Finding the biaxial strain in the (11-20) plane for a set minimum direct gap in MgZnO2 (P3m1)

Here, PBEsol calculations in VASP locate the biaxial strain in the (11-20) plane that gives MgZnO2 (P3m1) a minimum direct gap of 1.63 eV to within 0.01 eV. Only the settings 0, +1, +2 and +3 % are available for this search.

A first run at +2 % returns 1.56 eV. This is below the target. One run does not show which way to move, so a second run follows at +3 %. It gives 1.48 eV. A straight line through the two latest results meets the target near +1.1 %. The closest available setting is +1 %, which gives 1.63 eV. This result is close enough to 1.63 eV, and the search ends after three runs.